Which of 13 crystals that contain zinc has a band gap of 1.566 eV, within 0.060 eV? Candidates are run in turn with B1WC in VASP 6.6.1. The geometries were taken from a previous relaxation with r2SCAN.

The mean atomic mass is already known for all candidates and is listed as follows.

| candidate | structure | mean atomic mass (u) |
|---|---|---|
| Mg2ZnCdSe4 | P3m1 | 67.8 |
| ZnSiAs2 | I-42d | 60.8 |
| Mg4ZnCdO6 | P-3m1 | 30.9 |
| Mg2ZnCdTe4 | P3m1 | 92.1 |
| InGaZnO4 | R3m | 44.8 |
| Zn4SeS3 | P-43m | 54.6 |
| ZnSiSbAs | I2_12_12_1 | 72.5 |
| Zn4Se3S | P-43m | 66.3 |
| Mg2ZnCdO4 | P3m1 | 36.3 |
| Mg4ZnHgO6 | P-3m1 | 38.3 |
| Zn2SeS | P-4m2 | 60.4 |
| Mg2ZnCdS4 | P3m1 | 44.3 |
| ZnSe | zinc blende | 72.2 |

The choice of candidates follows a trend seen earlier for crystals that contain zinc. Where the mean atomic mass is higher, the band gap is mostly smaller.

Starting with Zn4SeS3, the calculated band gap is 2.852 eV.

Since the result is above target, ZnSiSbAs is chosen for its higher mean atomic mass of 72.5 u. It gives 1.071 eV.

Linear estimate from the last two points: mean atomic mass about 67.5 u. The closest remaining candidate is Mg2ZnCdSe4, at 67.8 u, which yields 2.243 eV.

A straight line through the last two results puts the target at a mean atomic mass of about 70.5 u. Of the remaining candidates, ZnSe (72.2 u) is nearest. It gives 2.229 eV.

Status after four runs: no crystal found. The results and the search rule place the mean atomic mass of the wanted crystal between 72.2 u and 72.5 u, and no remaining candidate has a mean atomic mass there. Closest so far: ZnSiSbAs, with 1.071 eV.